Which of 10 crystals that contain titanium has a density of 8.121 g/cm³, within 0.300 g/cm³? I calculate the density with r2SCAN in VASP 6.6.1, one candidate at a time.

Below, the candidates are listed with their known mean atomic mass.

```
candidate   structure  mean atomic mass (u)
TiAl2            Cmmm                    34
TiSn3Se2S6         C2                    63
TiNbCu4          Amm2                    66
Ti2CuW3            C2                   118
TiNiSiGe       Pmn2_1                    52
KBaTiNbO6       F-43m                    41
Ti2CoO4        spinel                    31
TiTaCo5Ru        Pmm2                    78
HfTiTa2Si8         P2                    68
Ti2N             R-3m                    37
```

In earlier results for crystals that contain titanium, the density mostly rises with the mean atomic mass, so a higher mean atomic mass points to a higher density. I picked candidates on that basis. Starting with KBaTiNbO6, I obtain a density of 5.371 g/cm³. The last result falls short, so I turn to TiNbCu4, whose mean atomic mass of 66 u is higher. This gives 8.110 g/cm³. With this result, the search is complete. This is the crystal I was after.